Among 11 crystals of two elements, I'm looking for one whose band gap comes to 1.3 eV, within 0.1 eV. Method: HSE06+D3(BJ) in VASP 6.6.1, one candidate per run. All structures come from an earlier relaxation with r2SCAN+D3(BJ). For reference, the mean atomic mass of each candidate, known beforehand:

```json
[
  {"candidate": "MoSe2 (P6_3/mmc)", "mean atomic mass (u)": 85},
  {"candidate": "Se2C (Pbcn)", "mean atomic mass (u)": 57},
  {"candidate": "In2Se3 (R-3m)", "mean atomic mass (u)": 93},
  {"candidate": "CS2 (Pbcn)", "mean atomic mass (u)": 25},
  {"candidate": "GaSe (R-3m)", "mean atomic mass (u)": 74},
  {"candidate": "Te2C (Pbcn)", "mean atomic mass (u)": 89},
  {"candidate": "InTe (R-3m)", "mean atomic mass (u)": 121},
  {"candidate": "ZrS2 (R-3m)", "mean atomic mass (u)": 52},
  {"candidate": "BS (R-3m)", "mean atomic mass (u)": 21},
  {"candidate": "NbTe2 (C2/m)", "mean atomic mass (u)": 116},
  {"candidate": "Bi3Se4 (R-3m)", "mean atomic mass (u)": 135}
]
```

Earlier results for crystals of two elements show that those with a higher mean atomic mass mostly have a smaller band gap. That guides which candidate to try. I started with NbTe2, which gives a band gap of 0.0 eV. Too low. Going to a lower mean atomic mass, I picked GaSe (74 u), which gives 1.7 eV. A straight line through the last two results puts the target at a mean atomic mass of about 84 u. Among the remaining candidates, MoSe2 comes nearest, at 85 u. It gives 1.4 eV. That is the one. Finished after three runs.